Among 14 crystals of space group I-4 that contain sulfur, I want the one whose lattice parameter a comes to 5.7198 Å within 0.0300 Å. The lattice parameter a is calculated with PBEsol in Quantum ESPRESSO 7.5, candidate by candidate. Known mean atomic mass of each candidate:

```
candidate,mean atomic mass (u)
SiGeS4,38
TiSnS4,49
AlInCu2S4,50
BeSO4,18
ZrTiS4,45
GeSnS4,53
HfSnS4,71
AlPS4,31
VBS4,32
GaCu2BS4,42
LiIn2AgS4,59
CdSO4,35
ZnIn2S4,60
MgAg2SiS4,50
```

For crystals of space group I-4 that contain sulfur, earlier results suggest that the lattice parameter a is mostly larger where the mean atomic mass is higher. I pick candidates on that basis.

For MgAg2SiS4, the first candidate, the lattice parameter a is 5.6061 Å. Below target, so I go to LiIn2AgS4, with a higher mean atomic mass of 59 u, and get 5.7419 Å. This crystal meets the target of 5.7198 Å, and the search is over.